Searching crystals of space group P3m1 for a target maximum zone-centre phonon frequency without LO shift

Which of 14 crystals of space group P3m1 has a maximum zone-centre phonon frequency without LO shift of 536.1 cm⁻¹, within 20.0 cm⁻¹? The maximum zone-centre phonon frequency without LO shift is determined for one candidate at a time with GPAW using PBEsol.

The mean atomic mass of every candidate is already known and is listed in the following table.

| candidate | mean atomic mass (u) |
|---|---|
| AlInAs2 | 72.91 |
| MgZn2CdO4 | 41.43 |
| BaBeTe2 | 100.39 |
| Cd2TeSe | 107.85 |
| LuCuNCl | 71.99 |
| Ga3AlAs4 | 66.98 |
| BeGeAs2 | 57.87 |
| Y2CdSe4 | 86.59 |
| Ge2SnSe2S | 75.66 |
| VGaC2 | 36.17 |
| Mg4TeS3 | 40.12 |
| Zn2Be2SeS3 | 40.49 |
| Si3GeSnC3 | 38.95 |
| InCuSeS | 72.35 |

Earlier results for crystals of space group P3m1 point to a common trend: where the mean atomic mass is higher, the maximum zone-centre phonon frequency without LO shift is mostly lower. This relation guided the choice of candidates.

1. Beginning with Si3GeSnC3, one obtains a maximum zone-centre phonon frequency without LO shift of 803.3 cm⁻¹.
2. Too high a result leads next to InCuSeS, whose mean atomic mass of 72.35 u is higher, and the calculation gives 277.2 cm⁻¹.
3. The linear estimate points to a mean atomic mass of about 55.91 u, and among the crystals still available BeGeAs2, at 57.87 u, lies closest. It gives 532.0 cm⁻¹.

The crystal thus satisfies the requirement, and the search concluded after three runs.